### A target ionisation energy among films with (11-20) faces that contain phosphorus

We search among 15 films with (11-20) faces that contain phosphorus for one with an ionisation energy of 5.34 eV within 0.04 eV, computing one candidate at a time with PBE in VASP 6.6.1. The structures come from a prior relaxation with PBEsol. The table below lists the band gap of each candidate from earlier calculations.

```
candidate         crystal structure                   film  band gap (eV)
AlIn2P3(11-20)                 P3m1                  8.1 Å           1.41
Al2Ga3P4N(11-20)                R3m                  3.7 Å           2.31
B2PN(11-20)                    P3m1                  8.6 Å           0.78
In2PN(11-20)                    R3m                  7.6 Å           0.62
AlTlAsP(11-20)                 P3m1                  8.2 Å           1.20
AlInAsP(11-20)                  R3m                 16.3 Å           0.91
Ga5As4P(11-20)                  R3m                  7.9 Å           1.00
Cd2PCl(11-20)                     –  9 Å, P at the surface           0.95
In2SbP(11-20)                   R3m                  4.4 Å           1.48
Al2InAsP2(11-20)               P3m1                  8.0 Å           1.30
CdGeAsP(11-20)                  R3m                  4.1 Å           1.09
MgZnPI(11-20)                  P3m1                  8.5 Å           1.64
ScAl2P3(11-20)                P-6m2                  3.6 Å           0.51
InBAsP(11-20)                  P3m1                  7.4 Å           0.74
Li4PCl(11-20)                  R-3m                  6.3 Å           1.24
```

Earlier results indicate that, among films with (11-20) faces that contain phosphorus, the ionisation energy is mostly higher when the band gap is larger. We let this guide the search. Candidate one is MgZnPI(11-20), which yields 5.56 eV. This is too high, so we take a crystal with a smaller band gap next: AlIn2P3(11-20), whose band gap is 1.41 eV. It gives 5.42 eV. A straight line through the two latest results points to a band gap near 1.28 eV. Of the candidates left, Al2InAsP2(11-20) (1.30 eV) fits best. It gives 5.45 eV. For Al2InAsP2(11-20) the value moves the wrong way. The band gap guides the search only in part, and we continue. To lower the result, we pick AlTlAsP(11-20), whose band gap is smaller at 1.20 eV. The calculation gives 5.31 eV. This crystal is the one the search looks for, and the search ends after four runs.